Determination of the pressure at which AlIr (CsCl type) attains a specified volume per atom

The pressure at which the volume per atom of AlIr (CsCl type) reaches 12.77 Å³, within 0.02 Å³, is sought. It is determined by calculations with LDA in Quantum ESPRESSO. Only the settings 0, 2, 4, 6 and 8 GPa can be used for runs.

The initial run is carried out at 0 GPa and gives 13.08 Å³. The current value being too high, the next setting is taken on the side indicated by the fact that pressure lowers the volume per atom. At 2 GPa, 12.99 Å³ is found. A linear estimate from the last two results places the target near 6.9 GPa. The closest setting available is 6 GPa, which yields 12.80 Å³. The last step went in the right direction but not far enough, so 8 GPa is tried next. It gives 12.71 Å³. The search ends without a suitable setting. The neighbouring settings 6 GPa and 8 GPa give results on either side of the target, 12.77 Å³, and both lie outside the tolerance. The nearest result, 12.80 Å³, belongs to 6 GPa. Linear interpolation places the target at about 6.7 GPa.